### Screening crystals of three elements for a chosen value of Debye temperature

The question is which of 10 crystals of three elements has a Debye temperature of 563 K to within 10 K. The Debye temperature is obtained candidate by candidate from PBEsol calculations in the unnamed plane-wave code. For reference, the table lists the volume per atom of each candidate, taken from earlier calculations.

| candidate | structure | volume per atom (Å³) |
|---|---|---|
| TiVGe | P-62m | 14.791 |
| Si7Ge4Sn | Cm | 21.892 |
| GaNi4Ge3 | Im-3m | 12.341 |
| AlCuPt2 | I-4m2 | 13.857 |
| YSc4N5 | I4/mmm | 11.844 |
| CuInS2 | I-42d | 20.752 |
| Al2CoRu | Heusler | 12.271 |
| TiNbMo2 | F-43m | 15.791 |
| HfMo2C3 | P-3m1 | 10.745 |
| In6As5P | P3m1 | 27.729 |

Among crystals of three elements, a larger volume per atom has mostly gone together with a lower Debye temperature in earlier results. This trend, which we apply only within crystals of three elements, guides our choice.

1. Beginning with Si7Ge4Sn, we find a Debye temperature of 429 K.
2. The result is too low, so we pick TiNbMo2, which has a smaller volume per atom of 15.791 Å³. Its calculation gives 348 K.
3. The result for TiNbMo2 does not follow the expected trend and lies further from the target. So the volume per atom is not all that counts, and the search goes on. Since the result is below the target, we turn to a crystal with a smaller volume per atom, namely HfMo2C3 (10.745 Å³). It gives 569 K.

This crystal satisfies the target of 563 K, which ends the search.